## Target minimum direct gap: candidates among crystals of space group C2/m that contain oxygen

The aim is to find, among 12 crystals of space group C2/m that contain oxygen, one with a minimum direct gap of 2.6 eV to within 0.2 eV. Each candidate is calculated in turn with HSE06@PBE in GPAW. Before these calculations, all structures were relaxed with a different method, PBE.

For every candidate, the mean atomic mass is known beforehand and given below.

```
candidate,mean atomic mass (u)
Ca2SnTeO6,42
Y2O3,45
LiNbO3,30
NaBiO2,66
Li2CO3,12
KLaHf2O6,63
ZrHfGe2O8,45
ZnGa4CdO8,42
Sr2ZrSnO6,48
YAlSi2O7,26
Bi4AsBrO4,105
Ge3SnO8,39
```

Candidates are chosen using a trend seen in earlier results for crystals of space group C2/m that contain oxygen. Those with a higher mean atomic mass mostly show a smaller minimum direct gap.

The calculation for YAlSi2O7, the first candidate, yields a minimum direct gap of 6.7 eV. This is too high, so the next candidate has a higher mean atomic mass: NaBiO2, with 66 u. It gives 2.6 eV. The result is close enough to 2.6 eV, and this crystal completes the search.